### Finding the biaxial strain in the (001) plane that gives Na3AgO (Pm-3m) the wanted maximum zone-centre phonon frequency without LO shift

We seek the biaxial strain in the (001) plane at which Na3AgO (Pm-3m) attains a maximum zone-centre phonon frequency without LO shift of 364 cm⁻¹ to within 3 cm⁻¹, determining it through PBEsol calculations in Quantum ESPRESSO. Calculations are available only at -2.4, -1.6, -0.8 and 0 %, so the answer has to be drawn from these settings.

A calculation at -1.6 % provides the starting value of 381 cm⁻¹.
Being too high, the value calls for a second run to find the direction, and at 0 % this yields 343 cm⁻¹.
The last two results, joined by a straight line, point to a setting of about -0.88 %. The nearest one, -0.8 %, gives 362 cm⁻¹.
The result is therefore close enough to the target, and the search concluded after three runs.